## Finding the biaxial strain in the (110) plane that gives SiC (zinc blende) a set minimum direct gap

We sought the biaxial strain in the (110) plane at which the minimum direct gap of SiC (zinc blende) reached 4.6 eV to within 0.1 eV, using SCAN calculations in VASP. The search was limited to the settings for which runs were possible, namely 0, +1, +2 and +3 %.

Starting at 0 %, we obtained 5.1 eV. With the first run at one end of the range and its value too high, the remaining settings all lay on one side. We ran +1 % next and obtained 4.9 eV. The last step went the right way but not far enough, so the next run was at +2 %. It gave 4.8 eV. Moving further in the same direction, we ran at +3 % and obtained 4.6 eV. That result lay close enough to the target of 4.6 eV, so no further runs were made.